From 13 crystals that contain oxygen, a crystal with a bulk modulus of 41.7 GPa, within 6.0 GPa, was sought. Each candidate was calculated individually with PBEsol in the unnamed code. Previously calculated values of the formation energy for the candidates are summarised below.

```
candidate           formation energy (eV/atom)
Ce3TiO8 (C2/m)                           -3.26
SnSb2O6 (R3)                             -1.28
LaY2Cu3O6 (C2/m)                         -2.37
LiAlO2 (P4_12_12)                        -2.75
BaSr2CaSb2O (I4mm)                       -1.61
ZnTe2O5 (Pbcn)                           -1.16
Ca2MgHg3O6 (C2/m)                        -1.72
LiTa2AgO6 (R3)                           -2.37
Hf2SiSnO8 (I-4m2)                        -2.78
MgSc2GeO6 (P2_1/c)                       -2.89
Sr2TiNbO6 (P4/mmm)                       -3.11
Ba3In2O6 (I4/mmm)                        -2.23
YAlO3 (R32)                              -3.18
```

Among crystals that contain oxygen, earlier results showed that the bulk modulus was mostly lower where the formation energy was higher, and candidates were chosen accordingly.

Starting with LaY2Cu3O6, we obtained 121.5 GPa.

Since the value exceeded the target, the next candidate had a higher formation energy. This was SnSb2O6 (-1.28 eV/atom), which gave 44.9 GPa.

With this result, the crystal that was looked for had been found.